Matching a required band gap within crystals that contain gallium

Using PBE in VASP, we calculate the band gap of 10 crystals that contain gallium in sequence until one reaches 3.287 eV within 0.050 eV. The candidates and their volume per atom, as obtained in earlier calculations, are:

\begin{tabular}{lrr}
\hline
candidate & structure & volume per atom (Å³) \\
\hline
Al2Ga3SbAs3P & Cm & 24.3 \\
Ga2AsP & Pmn2\_1 & 22.2 \\
AlGa3Cu4O8 & P-3m1 & 11.1 \\
Al6GaBN8 & P-42m & 10.1 \\
AlGaInSb3 & Imm2 & 32.2 \\
Zn2GaCuSe4 & I-42m & 23.2 \\
Zn3AlGaO6 & R3m & 11.2 \\
Li4Mg8GaAg3 & Pm-3m & 18.6 \\
Ga2InSb2As & P3m1 & 30.0 \\
Ta6GaGe & Pm-3 & 17.4 \\
\hline
\end{tabular}

Guided by earlier results for crystals that contain gallium, in which the band gap is mostly smaller where the volume per atom is larger, the search proceeds accordingly.

The first candidate is Al2Ga3SbAs3P, with a band gap of 0.463 eV. This is too low, so a crystal with a smaller volume per atom follows: AlGa3Cu4O8, with 11.1 Å³. It gives 0.932 eV. To raise the result, the search moves to a smaller volume per atom with Al6GaBN8 (10.1 Å³), which gives 3.271 eV. With the target of 3.287 eV met, this crystal is the one sought, found after three runs.